Question: which of 9 films that contain aluminium has a surface energy of 0.64 J/m², within 0.06 J/m²? The surface energy is calculated with SevenNet-l3i5+D3(BJ) in SevenNet, one candidate at a time.

From earlier calculations, the candidates have the following mean nearest-neighbour distances:

```
candidate        crystal structure    film  mean nearest-neighbour distance (Å)
AlSb(110)              zinc blende   4.4 Å                               2.6372
AlIn2SbAs2(100)               Imm2   8.5 Å                               2.5983
AlAgO2(010)                 Pna2_1   3.4 Å                               1.8307
Ga3AlN4(010)                    Cm   4.8 Å                               1.8675
AlGa3As2P2(010)                 Cm   5.9 Å                               2.3662
Al5GaN6(10-10)                P31m   4.7 Å                               1.8384
Al2O3(100)                    Pbcn  14.2 Å                               1.8461
AlCuNCl(11-20)                P3m1   4.9 Å                               1.9348
YAlO3(11-20)                  R-3c  10.5 Å                               1.9425
```

Earlier results for films that contain aluminium show that those with a larger mean nearest-neighbour distance mostly have a lower surface energy. This guides the choice. The first candidate is AlGa3As2P2(010). Its surface energy comes out as 1.00 J/m². Since the value is too high, the next candidate has a larger mean nearest-neighbour distance: AlIn2SbAs2(100), with 2.5983 Å. Result: 0.63 J/m². This matches the target of 0.64 J/m², so this crystal is the one sought. The search ends after two runs.